We seek the pressure at which AgInTe2 (I-42d) has a volume per atom of 33.398 Å³, to within 0.070 Å³. The volume per atom is calculated with HISS using the unnamed code. Consider only 0, 0.5, 1, 1.5 and 2 GPa, since runs at any other setting are not possible here.

Start with 0 GPa. The result is 33.736 Å³. The current result is too high. It is known that pressure lowers the volume per atom. The search therefore moves to 1 GPa, which gives 32.997 Å³. The line through the two most recent results meets the target at roughly 0.46 GPa. Rounded to an available setting, this is 0.5 GPa, giving 33.354 Å³. Since this agrees with the target 33.398 Å³ within the tolerance, the search stops here.